Determination of the pressure at which KBiO2 (R-3m) attains a target density

The aim was to find the pressure for which the density of KBiO2 (R-3m) equals 6.906 g/cm³ to within 0.050 g/cm³. To this end, PBE calculations were run with GPAW 26.7.0. Runs are available at 0, 5, 10 and 15 GPa only.

A first calculation was made at 0 GPa, yielding 6.476 g/cm³. So far the result is too low. It is known that pressure raises the density. Accordingly, 5 GPa is chosen as the next setting, and 6.907 g/cm³ is obtained.

The tolerance is met, and the search is concluded with two runs in total. By interpolation between the runs, exactly 6.906 g/cm³ would be reached at about 4.99 GPa.